For Sb (R-3m), the task is to tune the pressure until the volume per atom is 29.47 Å³, within 0.05 Å³. Each setting is calculated with LDA in SIESTA. We can run the calculation at 0, 0.5, 1 and 2 GPa, but not at settings between these values.

A first run at 0 GPa yields 29.77 Å³. Our current value was too high. Physics helps here: pressure lowers the volume per atom. That fixes the side of the next setting, 1 GPa, and the run there gave 29.17 Å³. A straight line through the last two runs reaches the target at about 0.50 GPa. The nearest setting available is 0.5 GPa, and it gives 29.46 Å³. This result is inside the tolerance, so the search is complete.